Calculations with MACE-MPA-0+D3(BJ) in MACE are used to determine the share of Hf replaced by Zr at which the lattice parameter a of HfO2 (Pca2_1) equals 5.285 Å, within a tolerance of 0.004 Å. The setup permits calculations at 0, 25, 50, 75 and 100 %, and no other values can be chosen.

We begin at 25 % and obtain 5.240 Å. The value is below the target, and one run alone does not indicate the direction of change. A second run at 75 % gives 5.283 Å. Since this is within the tolerance, the search is complete.